The search covers 14 crystals that contain chlorine. The target is a volume per atom of 34.514 Å³ with a tolerance of 0.800 Å³, and each candidate is calculated singly with LAK in VASP 6.6.1.

The candidates and their known mean atomic masses are listed below.

| candidate | mean atomic mass (u) |
|---|---|
| LiCl (rock salt) | 21.20 |
| NaLiCl2 (R-3m) | 25.21 |
| CaCl2 (Pnnm) | 36.99 |
| NaAgCl2 (R-3m) | 50.44 |
| RbCl (rock salt) | 60.46 |
| KPbCl3 (cubic perovskite) | 70.53 |
| CsSrBr2Cl (Pm) | 83.16 |
| Cs2SnCl6 (Fm-3m) | 66.36 |
| In3BrCl2 (P-6m2) | 82.54 |
| Cs2AgBiCl6 (Fm-3m) | 79.54 |
| SnPbBiSbCl2O4 (Amm2) | 79.15 |
| AgCl (rock salt) | 71.66 |
| K2ICl (P4/mmm) | 60.14 |
| PbCl2 (P4_2/mnm) | 92.70 |

In crystals that contain chlorine, the volume per atom has mostly increased with the mean atomic mass in earlier results. The search relies on this tendency when choosing candidates. The first candidate is KPbCl3. Its volume per atom comes out as 36.947 Å³. The result is above the target. Moving to a lower mean atomic mass leads to RbCl, whose mean atomic mass is 60.46 u. The calculation gives 35.311 Å³. This is the crystal that was looked for. No further candidate needs to be examined.